We search for the share of Co replaced by Ni at which the density of states near the Fermi level of MnCo2Ge (Heusler) reaches 0.415 states/eV per atom within 0.007 states/eV per atom, computing each run with PBE in VASP. The setup permits runs at 0, 6.25, 12.5 and 25 %. No intermediate or further settings enter the calculation.

We begin with a run at 12.5 %. It gives 0.448 states/eV per atom.

This is too high, and one run does not show which way to go, so we make a second run at 6.25 %. It gives 0.415 states/eV per atom. The value falls within the tolerance. We stop the search.